Calculations with LDA, run in CP2K 2026.2, were used to find the strain along [010] under uniaxial stress that brings the minimum direct gap of AlCuBr2Cl2 (Cm) to 1.483 eV, allowing a deviation of 0.007 eV. Calculations for this entry are available only at -2, -1, 0 and +1 %.

The opening run is made at 0 % and comes out at 1.425 eV. The result is below what is sought. To learn which way the setting should change, a second calculation is done at +1 %, which gives 1.388 eV. A linear estimate from the last two results puts the target near -1.6 %, so the next run is at -2 %, the closest setting available, and gives 1.501 eV. As the target sits between the results at -2 % and 0 %, the next calculation uses -1 % from within that range, with the result 1.464 eV. Between the neighbouring settings -2 % and -1 % the result passes the target of 1.483 eV, but neither of them lands within the tolerance. The best available is -2 %, which gives 1.501 eV, and a straight line drawn between the two results meets the target at about -1.5 %.

The runs described above are listed in the table below in the order in which they were made.

```
strain (%)  minimum direct gap (eV)
0                             1.425
1                             1.388
-2                            1.501
-1                            1.464
```